Among 13 crystals of space group Cmmm, one with a longitudinal speed of sound of 4.0 km/s, within 0.1 km/s, was sought. Candidates were calculated one after another with MACE-MPA-0 in MACE.

For reference, the candidates' mean nearest-neighbour distances from earlier calculations were as follows.

<table>
<tr><th>candidate</th><th>mean nearest-neighbour distance (Å)</th></tr>
<tr><td>BiAsO4</td><td>1.95</td></tr>
<tr><td>TaNiO4</td><td>1.98</td></tr>
<tr><td>Mn7Co</td><td>2.43</td></tr>
<tr><td>TaVO4</td><td>2.00</td></tr>
<tr><td>Fe3Co4Pt</td><td>2.47</td></tr>
<tr><td>ZnFe2B2</td><td>2.01</td></tr>
<tr><td>Ca8Bi4SO</td><td>2.76</td></tr>
<tr><td>CoNi2Pd</td><td>2.58</td></tr>
<tr><td>RhIrO4</td><td>1.98</td></tr>
<tr><td>ZnGe3O4</td><td>2.28</td></tr>
<tr><td>NaLiNb2O6</td><td>2.10</td></tr>
<tr><td>SiGeSn2O8</td><td>1.88</td></tr>
<tr><td>Bi2O5</td><td>2.15</td></tr>
</table>

The choice of candidates followed a trend seen in earlier results for crystals of space group Cmmm: where the mean nearest-neighbour distance was larger, the longitudinal speed of sound was mostly lower.

Candidate 1, NaLiNb2O6, gave a longitudinal speed of sound of 7.7 km/s.

Above target, so the search moved to a larger mean nearest-neighbour distance: Ca8Bi4SO (2.76 Å) gave 4.0 km/s.

This crystal met the target, so the search stopped here.